It is to be found which of 15 crystals of three elements reaches a mean nearest-neighbour distance of 2.393 Å to within 0.050 Å. For this, PBE calculations in Quantum ESPRESSO are run on one candidate at a time.

The table below lists the known mean atomic mass of each candidate.

```
candidate                   mean atomic mass (u)
CsPbBr3 (cubic perovskite)                115.96
Mg3PbF8 (Cmmm)                             36.01
GeSn5N8 (Pm)                               55.59
ScCoSi (Fmmm)                              43.99
Hf2In3Au3 (P-4m2)                         161.54
RbIO4 (I4_1/a)                             46.06
GaCuO2 (P4/mmm)                            41.32
Fe3Co2Pd (Cmmm)                            65.30
Cs3KCl4 (Pm-3m)                            72.45
NiPdSi (half-Heusler)                      64.40
Pb2SeS (Pmm2)                             131.36
InAgSn (Cm)                               113.80
AlGaO3 (R32)                               28.94
LiNbS3 (R3c)                               39.21
MgHgS2 (P3m1)                              72.25
```

Earlier results for crystals of three elements show that those with a higher mean atomic mass mostly have a larger mean nearest-neighbour distance. This trend is used to guide the choice of candidates.

A first calculation was made for Hf2In3Au3, giving 3.030 Å. The last result lies above the target, which points to a crystal with a lower mean atomic mass. InAgSn, at 113.80 u, produces 3.089 Å. With InAgSn, the result moved in the wrong direction, contrary to the rule of thumb. The mean atomic mass alone is evidently not decisive, and the search was carried on. Since the result was too high, GeSn5N8 was chosen next for its lower mean atomic mass of 55.59 u. A value of 2.002 Å was obtained. The linear estimate based on the last two results is a mean atomic mass of about 76.53 u. Since Cs3KCl4, with 72.45 u, comes nearest among the remaining candidates, it was chosen, and 3.468 Å was found. A linear estimate from the last two results places the target near a mean atomic mass of 60.09 u. The closest remaining candidate is NiPdSi, at 64.40 u, for which 2.399 Å was obtained. This is the crystal that was looked for, and no further candidates are examined. In total, five runs were required.